Finding the pressure that gives Ca2TaAlO6 (I4/m) the lattice parameter c we want

Which pressure gives Ca2TaAlO6 (I4/m) a lattice parameter c of 7.5695 Å, to within 0.0060 Å? We find out by calculating with LDA in VASP 6.6.1. The settings we can actually compute are 0, 4, 8, 12 and 16 GPa, and that is the full list.

Our first try is at 0 GPa, and it comes out at 7.6670 Å. Right now we are too high. Here the physics helps: pressure usually shortens the lattice parameters. That points us to 4 GPa, which gives 7.6325 Å.

Fitting a straight line to the last two results, we land at roughly 11.3 GPa. The closest setting is 12 GPa, and there we get 7.5706 Å. This one lands close enough to 7.5695 Å, inside the tolerance, and the search ends.